### Determination of the strain along [001] under uniaxial stress that gives HfO2 (P4_2/nmc) a specified transverse strain

The search concerns HfO2 (P4_2/nmc) and asks which strain along [001] under uniaxial stress brings its transverse strain to -0.184 %, within 0.020 %. The answer is obtained from PBE calculations in VASP. Calculations are available only at -2, -1, +1 and +2 %.

A first calculation at +1 % yields -0.096 %.

Because a crystal that is stretched in one direction usually shrinks across it, a value that is too high points to +2 % as the next setting. This run gives -0.185 %.

This satisfies the tolerance. The search therefore ends, having required two runs in total.